The volume per atom of Co3Au (Cu3Au type) and the strain along [111] under uniaxial stress needed to hit the target

I wanted to find the strain along [111] under uniaxial stress at which Co3Au (Cu3Au type) has a volume per atom of 12.95 Å³ (tolerance 0.02 Å³), so I ran UPET 0.3.1 with PET-OMat-S at several settings. The settings available to me are 0, +1.5, +3 and +4.5 %, and nothing in between.

At 0 %, the first result was 12.66 Å³. The last result was too low, and since stretching a crystal usually gives it more volume, +3 % was the sensible next setting. That run gave 12.88 Å³. From a linear estimate based on the last two results, the target should lie near +4.0 %. I ran the closest available setting, +4.5 %, and got 13.00 Å³. I could not find a setting within the tolerance. The target, 12.95 Å³, lies between what I got for +3 % and for +4.5 %, which are next to each other in the list. +4.5 % is closer, with 13.00 Å³, and linear interpolation suggests the target would be reached near +3.9 %.